At what share of Te replaced by S does FeTe2 (Pnnm) have a formation energy of −0.2826 eV/atom, within 0.0200 eV/atom? Calculations with SevenNet-l3i5 in SevenNet 0.13.0 answer this. Calculations are available only at the following settings: 0, 25, 50, 75 and 100 %.

The first run, at 75 %, gives −0.3659 eV/atom.

Since one run cannot show the direction, a second is made at 50 % after this low value. It returns −0.2889 eV/atom. With that, the result lies within the tolerance, and the search stops after two runs.